This section determines the share of Ga replaced by Al for which the density of Ga8As7P (Cm) is 4.8 g/cm³ within 0.1 g/cm³. All runs use revPBE in GPAW 26.7.0. Runs are available at 0, 25, 62.5, 75 and 100 % and at no intermediate or further settings.

The run at 62.5 % is the first and gives 3.9 g/cm³. Because the value is too low and one point does not give the direction, the next run is at 75 %. The result is 3.7 g/cm³. The straight line through the two most recent results crosses the target at about 6 %. At 0 %, the nearest setting available, the result is 4.8 g/cm³. The result is within the tolerance, which ends the search. In total, three runs were needed.

The table below lists all runs described above in the order in which they were carried out.

| share replaced (%) | density (g/cm³) |
|---|---|
| 62.5 | 3.9 |
| 75 | 3.7 |
| 0 | 4.8 |